# Identifying, among crystals of space group I-4, a crystal of given effective electron mass

This search looks for a crystal with an effective electron mass of 2.82 mₑ, within 0.09 mₑ, among 9 crystals of space group I-4. Each candidate is calculated separately with SCAN as implemented in VASP 6.6.1.

The band gap of each candidate is known from earlier calculations and is listed below.

| candidate | band gap (eV) |
|---|---|
| ZrHf2TiO8 | 3.771 |
| Sc2CdS4 | 2.689 |
| YGa2InN4 | 1.637 |
| MgCdGe2As4 | 0.580 |
| BaSrZrSnO6 | 4.742 |
| ZrHfTiGeO8 | 3.587 |
| AlPS4 | 2.808 |
| Al2CdS4 | 3.364 |
| BaWMoPbO8 | 3.796 |

Within crystals of space group I-4, earlier results associate a larger band gap mostly with a larger effective electron mass, which guides the choice. The search begins with ZrHfTiGeO8, which gives 2.49 mₑ. With the value too low, the next choice is ZrHf2TiO8, whose band gap of 3.771 eV is larger. The calculation gives 2.86 mₑ. The result agrees with the target of 2.82 mₑ within the tolerance, and this crystal is therefore the one that was sought.